At which thickness of a film with (11-20) faces does the surface energy of TiAl2Co (R3m) come to 1.494 J/m², within 0.006 J/m²? Calculations with PBEsol, performed in Quantum ESPRESSO, are used to answer this. Only the following settings can be evaluated: 4.3, 5.7, 7.1 and 8.5 Å.

The search begins at 8.5 Å, which gives 1.439 J/m². The opening run was placed at the end of the range and returned a value below the target. This leaves candidate settings on one side only. The run at 5.7 Å follows and yields 1.512 J/m². The target lies between the results at 5.7 Å and 8.5 Å, so the next run is made at 7.1 Å, between the two. It gives 1.498 J/m². This satisfies the tolerance, and the search is concluded.